This search determines the pressure that gives BaSnO3 (cubic perovskite) a minimum direct gap of 1.13 eV within 0.04 eV. Each run is a PBE calculation in the unnamed plane-wave code. Results can be obtained for -2, -1, 0, 0.9, 2.1, 4.5, 9, 15, 22.5 and 30 GPa, and for no setting in between or beyond.

The search begins at 4.5 GPa, which gives 1.34 eV. This is above the target, and one run does not show which direction lowers it, so a second run is made at 22.5 GPa. It gives 2.51 eV. A linear estimate based on the last two runs gives roughly 1.27 GPa. The next run uses 0.9 GPa, nearest to that, and yields 1.05 eV. Fitting a straight line to the last two results puts the target near 2.08 GPa. The run is made at 2.1 GPa, the nearest available setting, giving 1.15 eV. The value falls inside the tolerance, which ends the search.